My aim in this section is to find the pressure at which CaZn2As2 (P-3m1) attains a lattice parameter c of 6.757 Å, to within 0.010 Å. The calculations were done with PBEsol, using VASP 6.6.1. The available data are limited to the settings 0, 2, 4 and 6 GPa.

I started the search at 0 GPa, where the value comes out as 6.914 Å. The search has so far produced a value that is too high. As pressure usually shortens the lattice parameters, the setting to try next is 4 GPa. Its result is 6.757 Å. The result falls within the tolerance, and two runs were enough to reach it.